The task was to determine at which biaxial strain in the (0001) plane Si3Ge (P3m1) has a mean nearest-neighbour distance of 2.3813 Å to within 0.0020 Å. I answered it with Tersoff runs in LAMMPS. My runs are restricted to a fixed set of settings, namely -2.4, -1.2, 0, +1.2 and +2.4 %.

The first run, at 0 %, gave 2.3640 Å. The value so far is too low. Since stretching a crystal usually moves its atoms apart, I moved to +2.4 %, which gave 2.3824 Å. The result lies within the tolerance of the target, so no further runs are needed. Interpolating between the runs, exactly 2.3813 Å would be reached at about +2.26 %.